### Matching a wanted transverse speed of sound across crystals that contain titanium

Among 13 crystals that contain titanium, one with a transverse speed of sound of 2.2 km/s within 0.2 km/s is sought. PET-OMAD-S calculations in UPET, one candidate at a time.

From previous calculations, the candidates have the following volumes per atom:

<table>
<tr><th>candidate</th><th>volume per atom (Å³)</th></tr>
<tr><td>HfTiNbC3 (I4mm)</td><td>11.089</td></tr>
<tr><td>Ti2Al3C4 (P6_3/mmc)</td><td>10.668</td></tr>
<tr><td>K2TiAs2 (Ibam)</td><td>30.685</td></tr>
<tr><td>Ti3Ta3Si2B (P31m)</td><td>14.681</td></tr>
<tr><td>TiSi3O8 (Pmmm)</td><td>8.514</td></tr>
<tr><td>TiTa4NbC6 (Cm)</td><td>10.795</td></tr>
<tr><td>Ti3NbC4 (Pm-3m)</td><td>10.188</td></tr>
<tr><td>Zr3TiC4 (Pm-3m)</td><td>12.086</td></tr>
<tr><td>Hf2Ti2CN3 (R3m)</td><td>10.560</td></tr>
<tr><td>TiVW2N2 (Imm2)</td><td>11.413</td></tr>
<tr><td>Ti3NbGe2 (I4mm)</td><td>15.896</td></tr>
<tr><td>TiB (rock salt)</td><td>11.312</td></tr>
<tr><td>TiAl3C3 (P6_3/mmc)</td><td>10.880</td></tr>
</table>

In earlier results for crystals that contain titanium, volumes per atom and transverse speeds of sound mostly move in opposite directions: a larger volume per atom usually means a lower transverse speed of sound. This guides the choice. For TiB, the first candidate, transverse speed of sound is 3.9 km/s. The result is too high, which points to a larger volume per atom. The next candidate is therefore Ti3Ta3Si2B, with a volume per atom of 14.681 Å³, and it gives 3.3 km/s. The value is above the target, so the next candidate has a larger volume per atom. This is Ti3NbGe2 (15.896 Å³), which gives 2.9 km/s. Above the target, so a larger volume per atom is tried next. K2TiAs2, at 30.685 Å³, gives 1.8 km/s. No match found. The wanted crystal should have a volume per atom from 15.896 Å³ to 30.685 Å³, and none of the remaining candidates lies there. The nearest result was that of K2TiAs2, 1.8 km/s.